### Finding the share of Ag replaced by Na that gives Ag2GeS3 (Cmc2_1) a chosen formation energy

This section searches for the share of Ag replaced by Na that brings the formation energy of Ag2GeS3 (Cmc2_1) to -0.62 eV/atom, to within 0.03 eV/atom, using PBE calculations in GPAW. Calculations can be run only at the settings 0, 25, 50, 75 and 100 %, so the answer has to be taken from among these values.

A first run is made at 0 %. It gives -0.23 eV/atom. The search began at the edge of the available settings, where the result came out too high. This leaves one direction open, and the run with 25 % gives -0.38 eV/atom. The last two results, joined by a straight line, reach the target at about 65 %. A run at 75 %, the nearest setting, gives -0.68 eV/atom. Since the results at 25 % and 75 % are on opposite sides of the target, a run at 50 %, which lies in between, follows. It gives -0.54 eV/atom. Neither of the adjacent settings 50 % and 75 % gives a result within the tolerance, although the target of -0.62 eV/atom lies between them. The nearer one is 75 %, with -0.68 eV/atom. If the result varied linearly between them, the target would be reached at about 64 %.